This workflow searches 14 crystals that contain hydrogen for an effective electron mass of 0.706 mₑ, accepting results within 0.100 mₑ. Each candidate is calculated in turn with LDA in CP2K. The geometries used here were obtained from an earlier relaxation with HSE06+D3.

Each candidate's band gap has already been calculated. The values are summarised in the table below.

| candidate | structure | band gap (eV) |
|---|---|---|
| H15C14SO | P-1 | 0.784 |
| H3SeC4 | P2_1/c | 2.421 |
| H2C4NO | P2_1/c | 3.196 |
| SnH9C3Cl | P2_1/m | 4.927 |
| HgH4C3NCl2 | P-1 | 2.692 |
| H27C17S | P-1 | 2.649 |
| PH2C8SF3 | P-1 | 1.593 |
| HgH6C2 | P2_1/c | 4.196 |
| TeH27C17 | P-1 | 1.940 |
| H2C5S2N2 | P2_1/c | 1.793 |
| H4SeCN2 | Pmc2_1 | 2.849 |
| PbH9C3Cl | P2_1/m | 4.086 |
| H2C9S2I2N2 | P-1 | 1.431 |
| H7C11N | P2_1/c | 2.181 |

Among crystals that contain hydrogen, a larger band gap has mostly gone with a smaller effective electron mass in earlier results. The search uses this to decide which candidate to try.

First, H2C5S2N2 is calculated, giving 3.785 mₑ.

Since the value is too high, SnH9C3Cl is tried next because of its larger band gap of 4.927 eV. Its result is 0.657 mₑ.

As this falls within the tolerance, the search ends with this crystal after two runs.